### Finding a crystal with a given change in volume per atom among cadmium-doped crystals

Which of 11 cadmium-doped crystals has a change in volume per atom of 1.9 %, within 0.1 %? We calculate the change in volume per atom one candidate at a time with r2SCAN in VASP.

For each candidate, the distance to the site's neighbours from earlier calculations is as follows.

| candidate | crystal structure | defect | mean distance to neighbours (Å) |
|---|---|---|---|
| Ba2AgSb | Heusler | Cd-doped, cell of 32 atoms | 3.68 |
| Al4Sb3As | Amm2 | Cd-doped, cell of 32 atoms | 2.75 |
| Si | diamond | Cd-doped, cell of 54 atoms | 2.52 |
| Ti3In | P6_3/mmc | Cd-doped, cell of 24 atoms | 2.95 |
| Al3NiPtRh | P4mm | Cd-doped, cell of 24 atoms | 2.86 |
| CuBS2 | I-42d | Cd-doped, cell of 40 atoms | 2.47 |
| NaYS2 | R-3m | Cd-doped, cell of 28 atoms | 2.84 |
| CaRh2 | cubic Laves | Cd-doped, cell of 24 atoms | 3.08 |
| Ti3Sn | P6_3/mmc | Cd-doped, cell of 24 atoms | 2.94 |
| AlGaAsP | Pmm2 | Cd-doped, cell of 32 atoms | 2.55 |
| InP | rock salt | Cd-doped, cell of 32 atoms | 2.78 |

For cadmium-doped crystals, earlier results mostly pair a larger distance to the site's neighbours with a smaller change in volume per atom. Candidates are picked with this in mind.

A first run on Cd-doped Ba2AgSb yields 0.6 %. Since the result falls short, the next pick has a smaller distance to the site's neighbours: Cd-doped CaRh2 at 3.08 Å, yielding -0.9 %. With Cd-doped CaRh2, the value moved away from the target despite the rule of thumb. Since distance to the site's neighbours does not settle it alone, the search continues. Since the result falls short, the next pick has a smaller distance to the site's neighbours: Cd-doped CuBS2 at 2.47 Å, yielding 1.9 %. The search is therefore over: this crystal meets 1.9 %.